I used r2SCAN+D3(BJ) in VASP to find which of 8 crystals that contain rubidium reaches a minimum direct gap of 1.635 eV. The tolerance was 0.100 eV, and each run covered one candidate. I took structures that had already been relaxed with r2SCAN. This table lists the known mean atomic mass of every candidate.

```
candidate	mean atomic mass (u)
RbZnCO3F (P-6m2)	32.8
RbCdCO3F (P-6m2)	39.6
RbBSe3 (P2_1/c)	66.6
RbCaCO3F (P-6m2)	29.2
RbHgCO3F (P-6m2)	52.2
Rb3K3Bi2 (P-6m2)	99.0
CsRbGe2Br6 (Pm)	84.3
Rb2SnBr6 (Fm-3m)	85.5
```

Earlier results tell us something about crystals that contain rubidium. When the mean atomic mass is higher, the minimum direct gap is mostly smaller. I relied on that. I started with RbCaCO3F, which gives 4.966 eV. That is too high. So the next candidate has a higher mean atomic mass: Rb2SnBr6, at 85.5 u. It gives 1.678 eV. So this is the crystal that meets 1.635 eV.